The aim of this search is the thickness of a film with (110) faces that brings the band gap of BP (zinc blende) to 1.061 eV within 0.020 eV. All runs use HSE06 in VASP. The crystal structures used here had already been relaxed with PBE before I ran these calculations. For this question I am limited to the settings 6.4, 8, 9.6 and 11.3 Å, and I cannot place runs between them.

At 8 Å I get 1.407 eV. The result lies above the target. To find out which way to go, I added a run at 6.4 Å, with a result of 1.448 eV. The last step went the wrong way. The next run, at 11.3 Å on the opposite side, gives 1.051 eV. That is close enough to the target of 1.061 eV, and the search ends here.

The table below lists all the runs I have described so far, in the order I made them.

```
thickness (Å),band gap (eV)
8,1.407
6.4,1.448
11.3,1.051
```